A screen of crystals with the spinel structure for a chosen volume per atom

We screened 12 crystals with the spinel structure for a volume per atom of 12.40 Å³, within 0.40 Å³, by calculating one candidate at a time with LDA in SIESTA 5.4.2. The following table contains the mean atomic mass of all candidates, which was known in advance.

| candidate | mean atomic mass (u) |
|---|---|
| ZnAl2O4 | 26.2 |
| NiRh2S4 | 56.1 |
| MgCr2S4 | 36.6 |
| Al2CdSe4 | 68.9 |
| Mg2GeO4 | 26.5 |
| MgIn2O4 | 45.4 |
| TiCo2O4 | 32.8 |
| MgAl2S4 | 29.5 |
| Na2LiF4 | 18.4 |
| In2CdO4 | 58.0 |
| Al2HgS4 | 54.7 |
| ZnNi2O4 | 35.3 |

Previous results on crystals with the spinel structure showed the mean atomic mass and the volume per atom mostly rising together, those with a higher mean atomic mass having a larger volume per atom. This guided the search. First, 15.55 Å³ was obtained for NiRh2S4. The value lay above the target, and the search moved to a lower mean atomic mass. The candidate MgIn2O4, with a mean atomic mass of 45.4 u, gave 12.67 Å³. The result met the target of 12.40 Å³ within the tolerance, and this crystal was taken as the one sought.